Among 10 crystals of four elements, we look for one with a longitudinal speed of sound of 4.56 km/s, within 0.20 km/s. Each candidate is calculated in turn with PET-OMat-S in UPET. Previous calculations supply the following values of mean nearest-neighbour distance:

```
candidate    structure  mean nearest-neighbour distance (Å)
GaTlSeS         P4/mmm                                 2.79
ScAl2RuO6           R3                                 1.92
LiLa2ZnIn2       P-6m2                                 3.02
Al3Ga3BiAs5       P3m1                                 2.51
ScAl2GaN4          R3m                                 2.10
In8Ni2AgAu        P422                                 2.83
MnFeNi3Ir3       P-4m2                                 2.59
Mg2Zn5Te6S         R3m                                 2.64
SrMoGeO6          P312                                 2.00
SrLiAl3P4        P-43m                                 2.43
```

Previous work on crystals of four elements shows that their mean nearest-neighbour distances and longitudinal speeds of sound mostly move in opposite directions, which guides the selection.

For In8Ni2AgAu, calculated first, the result is 3.07 km/s. Since the value falls short of the target, MnFeNi3Ir3 follows, with a smaller mean nearest-neighbour distance of 2.59 Å. It yields 4.67 km/s. Its value matches the target of 4.56 km/s within the tolerance, so this is the crystal the search looked for.